The search covers 9 crystals that contain vanadium. The target is a shear modulus of 72.91 GPa with a tolerance of 3.00 GPa, and each candidate is calculated singly with PET-OMat-S in UPET. The table below lists the volume per atom for each candidate. These values come from earlier calculations.

| candidate | structure | volume per atom (Å³) |
|---|---|---|
| VAlSiC | R3m | 11.959 |
| HfVMo2O8 | C222 | 13.066 |
| VCo2 | CdI2 type | 11.444 |
| V2Zn5In | C222 | 15.944 |
| Hf3V2CN4 | R3m | 10.770 |
| TaVNi4 | Pmmn | 12.396 |
| VNi2Si | Pmm2 | 11.597 |
| VMoSi2C4 | P3m1 | 11.296 |
| HfTi2VO8 | P-1 | 11.108 |

Among crystals that contain vanadium, a larger volume per atom mostly goes with a smaller value of the shear modulus, according to earlier results. The search uses this relation.

The calculation begins with HfVMo2O8 and yields 31.25 GPa.

The result is below the target. Moving to a smaller volume per atom leads to HfTi2VO8, whose volume per atom is 11.108 Å³. The calculation gives 105.88 GPa.

A straight line through the last two results puts the target at a volume per atom of about 11.973 Å³. Of the remaining candidates, VAlSiC comes nearest, with 11.959 Å³. It gives 85.20 GPa.

The last two results define a straight line that meets the target at a volume per atom near 12.465 Å³. The candidate TaVNi4, with 12.396 Å³, comes closest. The calculation gives 66.05 GPa.

The search ends without a match. The results so far and the rule that guided the search put the volume per atom of the wanted crystal between 11.959 Å³ and 12.396 Å³. None of the untried candidates falls in that range. The closest result was that of TaVNi4, at 66.05 GPa.